Using PBE in VASP, we calculate the effective hole mass of 13 crystals that contain phosphorus one by one until a value of 2.226 mₑ, within 0.020 mₑ, turns up. From earlier calculations, the band gap of each candidate is already known:

\begin{tabular}{lrr}
\hline
candidate & structure & band gap (eV) \\
\hline
Al2GaIn2As4P & Cm & 0.52 \\
Ga3InP4 & Pm & 0.90 \\
MgGeAsP & I2\_12\_12\_1 & 1.05 \\
Ga3In2As2P3 & Cm & 0.46 \\
Ca2PI & R-3m & 1.69 \\
Al4AsP3 & I2\_12\_12\_1 & 1.53 \\
Al4GaIn2P7 & Imm2 & 1.38 \\
Al6Sb3As2P & Pm & 0.66 \\
Ga3In2P5 & C2 & 1.03 \\
Al2GaB3P6 & Cm & 0.56 \\
AlGa7SbP7 & Cm & 0.31 \\
Ag3PS3 & R3c & 1.33 \\
KSn4P3O12 & R3c & 3.81 \\
\hline
\end{tabular}

We choose candidates with one rule in mind: in earlier results for crystals that contain phosphorus, those with a larger band gap mostly had a larger effective hole mass.

First up is Al4GaIn2P7, which gives 0.374 mₑ. Because the result is too low, KSn4P3O12 is calculated next. Its band gap of 3.81 eV is larger, and it yields 2.219 mₑ. The value is within the tolerance, so the search ends with this crystal after two runs.